## Search among crystals that contain copper for a target band gap

This entry searches 10 crystals that contain copper for a band gap of 3.129 eV within 0.100 eV. Each candidate is calculated in turn with M06-SX in VASP 6.6.1. The geometries were relaxed with r2SCAN prior to these calculations. Known values of mean atomic mass for all candidates:

| candidate | mean atomic mass (u) |
|---|---|
| InCu3 (Cu3Au type) | 76 |
| CuAg2AsS4 (Ama2) | 60 |
| CuAg2AsS4 (I-4) | 60 |
| Be2AlCuS4 (I-42m) | 30 |
| GaCuHg2Se3S (P1) | 100 |
| GaCuHg2Se3S (Cc) | 100 |
| Be2GaCuS4 (I-42m) | 35 |
| Cu5Ag3 (P2/m) | 80 |
| Al3Cu2Rh (P4/mmm) | 52 |
| Be2InCuS4 (I-42m) | 41 |

In earlier results for crystals that contain copper, those whose mean atomic mass is higher mostly have a smaller band gap. The selection follows this rule, restricted to crystals that contain copper.

Be2AlCuS4 comes first and gives 3.700 eV.

Too high: the search moves to a higher mean atomic mass, choosing Be2InCuS4 (41 u). The result is 3.195 eV.

This matches the target of 3.129 eV within the tolerance, so the crystal is the one looked for.